### The maximum zone-centre phonon frequency without LO shift of crystals with the rock-salt structure and the choice of a crystal

The search covers 12 crystals with the rock-salt structure, with a maximum zone-centre phonon frequency without LO shift of 92 cm⁻¹, within 20 cm⁻¹, as the aim. One candidate at a time is calculated with PBEsol in CP2K.

The following table gives, for each candidate, the bulk modulus obtained in earlier calculations.

| candidate | bulk modulus (GPa) |
|---|---|
| CdSe | 71.16 |
| TaC | 345.33 |
| LaSe | 77.74 |
| InN | 174.49 |
| VN | 342.94 |
| TiN | 301.50 |
| PbTe | 42.67 |
| NbN | 333.01 |
| PbS | 56.47 |
| InC | 139.93 |
| LaSb | 57.13 |
| ScN | 210.36 |

The choice is guided by earlier results for crystals with the rock-salt structure, in which the maximum zone-centre phonon frequency without LO shift is mostly higher where the bulk modulus is higher.

Starting with LaSb, the result is 132 cm⁻¹.

Since the result lies above the target, the next candidate should have a lower bulk modulus. The choice is PbTe (42.67 GPa), giving 50 cm⁻¹.

The result is too low, which points to a higher bulk modulus. The next candidate is therefore PbS, with a bulk modulus of 56.47 GPa, and it gives 88 cm⁻¹.

The crystal sought is thus found, its value meeting the target of 92 cm⁻¹ within the tolerance.